# Which value of the strain along [001] under uniaxial stress brings TiSi (Cmmm) to the wanted volume per atom

The question was what strain along [001] under uniaxial stress brings the volume per atom of TiSi (Cmmm) to 14.295 Å³, give or take 0.009 Å³. I searched for the answer with r2SCAN+rVV10 in VASP. Of all the settings, only -3, -2, -1 and 0 % are open to me for runs.

At 0 %, the first result was 14.323 Å³. The value so far was too high. Since stretching a crystal usually gives it more volume, I knew which side to go to, and the next run at -1 % gave 14.278 Å³. I could not find a setting within the tolerance. The target, 14.295 Å³, lies between what I got for -1 % and for 0 %, which are next to each other in the list. -1 % is closer, with 14.278 Å³, and linear interpolation suggests the target would be reached near -0.6 %.